Which of 10 crystals of space group P2/c has a minimum direct gap of 3.63 eV, within 0.10 eV? We calculate the minimum direct gap for one candidate at a time with PBE in CP2K. The calculations start from structures that had already been relaxed with PBEsol. Each candidate comes with a known mean atomic mass, as listed below.

```
candidate,mean atomic mass (u)
MgNb2O6,34.0
ZrTiO4,33.8
ZnWO4,52.2
LuTaO4,70.0
ScTaO4,48.3
TiSiO4,23.3
YScAlN3,33.8
HfTiO4,48.4
HfGeO4,52.5
ZrHfO4,55.6
```

Previous results for crystals of space group P2/c point to a simple trend, in which those with a higher mean atomic mass mostly also have a larger minimum direct gap. The choice of candidates follows this trend. MgNb2O6 goes first, with a minimum direct gap of 0.75 eV. Since this falls short, the next candidate should have a higher mean atomic mass. We take ZrHfO4, with 55.6 u, and get 4.25 eV. A straight line through the last two results puts the target at a mean atomic mass of about 51.8 u. Of the candidates left, ZnWO4 comes nearest (52.2 u), and it gives 2.96 eV. Going by a linear estimate through the last two results, the target lies at a mean atomic mass near 54.0 u. Among the remaining crystals, HfGeO4 is closest with 52.5 u, and it gives 3.60 eV. This is the crystal we were looking for, and the search ends here.